## Which biaxial strain in its plane gives Al2BN3 (single layer) the wanted maximum zone-centre phonon frequency without LO shift

The question for Al2BN3 (single layer) is which biaxial strain in its plane gives a maximum zone-centre phonon frequency without LO shift of 1203.72 cm⁻¹ within 10.00 cm⁻¹. Runs with PBE in GPAW settle it. We can run the calculation at -2, -1, 0, +1 and +2 %, but not at any other setting.

We start at 0 % and obtain 1126.50 cm⁻¹. The result falls short of the target. To find the direction, we run at +2 % and obtain 1023.80 cm⁻¹. Wrong direction: the next run goes to −1 %, on the opposite side, and yields 1180.76 cm⁻¹. The last step went the right way but not far enough, so we continue to −2 %. It gives 1236.63 cm⁻¹. No setting meets the tolerance. The target of 1203.72 cm⁻¹ lies between the results for −2 % and −1 %, which are neighbouring settings, but neither is close enough. The nearer one is −1 %, with 1180.76 cm⁻¹. A straight line between the two results reaches the target at about −1.4 %.